A value of the strain along [001] under uniaxial stress is sought for which LuAuSn (half-Heusler) has a density of 11.170 g/cm³, within 0.006 g/cm³. The density is calculated with PBE using Quantum ESPRESSO. The available settings are restricted to -1.6, -0.8, 0, +0.8 and +1.6 %.

At -1.6 %, a value of 11.202 g/cm³ is obtained.

So far the value is too high. It is known that stretching a crystal usually lowers its density, and the search is therefore moved to -0.8 %, where 11.171 g/cm³ results. Agreement with the target within the tolerance is reached, and the search is closed, two runs having been made.